Which of 8 tin-doped crystals that contain germanium has a change in volume per atom of 1.56 %, within 0.03 %? The change in volume per atom is calculated with PBE in the unnamed plane-wave code, one candidate at a time. The distance to the site's neighbours of each candidate is known from earlier calculations:

```json
[
  {"candidate": "SiGe6C", "crystal structure": "P3m1", "defect": "Sn-doped, cell of 32 atoms", "mean distance to neighbours (Å)": 2.54},
  {"candidate": "K2GeAs2", "crystal structure": "Ibam", "defect": "Sn-doped, cell of 30 atoms", "mean distance to neighbours (Å)": 2.71},
  {"candidate": "Co3Ge2", "crystal structure": "P-6m2", "defect": "Sn-doped, cell of 30 atoms", "mean distance to neighbours (Å)": 2.63},
  {"candidate": "SiGe", "crystal structure": "Iba2", "defect": "Sn-doped, cell of 32 atoms", "mean distance to neighbours (Å)": 2.63},
  {"candidate": "Si5GeC4", "crystal structure": "I-4", "defect": "Sn-doped, cell of 40 atoms", "mean distance to neighbours (Å)": 2.18},
  {"candidate": "In4SiGe3O14", "crystal structure": "R-3m", "defect": "Sn-doped, cell of 44 atoms", "mean distance to neighbours (Å)": 2.08},
  {"candidate": "Ti3VSi2Ge2", "crystal structure": "Pmmm", "defect": "Sn-doped, cell of 32 atoms", "mean distance to neighbours (Å)": 2.86},
  {"candidate": "AlGaGeO5", "crystal structure": "Pc", "defect": "Sn-doped, cell of 32 atoms", "mean distance to neighbours (Å)": 2.18}
]
```

Among tin-doped crystals that contain germanium, those with a larger distance to the site's neighbours have mostly had a smaller change in volume per atom in earlier results, and the choice of candidates follows this.

Sn-doped In4SiGe3O14 comes first and gives 2.21 %.

Too high. Next is Sn-doped Si5GeC4, whose distance to the site's neighbours is larger at 2.18 Å, giving 2.34 %.

The result for Sn-doped Si5GeC4 moved away from the target, against the rule of thumb, so distance to the site's neighbours is not all that counts. The search goes on. Since the value is too high, the search moves to a larger distance to the site's neighbours: Sn-doped SiGe6C (2.54 Å), giving 1.90 %.

A straight line through the last two results puts the target at a distance to the site's neighbours of about 2.82 Å. Of those left, Sn-doped Ti3VSi2Ge2 comes nearest (2.86 Å) and gives 1.57 %.

This crystal meets the target 1.56 % within the tolerance and ends the search after four runs.